## Finding the share of In replaced by Sc at which AlGa4In3As8 (Pm) reaches a target lattice parameter c

Which share of In replaced by Sc gives AlGa4In3As8 (Pm) a lattice parameter c of 14.275 Å, within 0.002 Å? Runs with HSE06 in VASP are carried out until this is settled. Calculations can be carried out only at the following settings: 0, 33.3, 66.7 and 100 %.

The first run, at 33.3 %, gives 14.280 Å. This is too high. Since a single run does not show in which direction to proceed, a second run is made at 100 %. It gives 14.368 Å.

The last step went in the wrong direction, so the next run is made on the other side, at 0 %. It gives 14.274 Å. Since this is within the tolerance, the search is complete. Exactly 14.275 Å would be expected at about 5.6 %, by interpolation between the runs.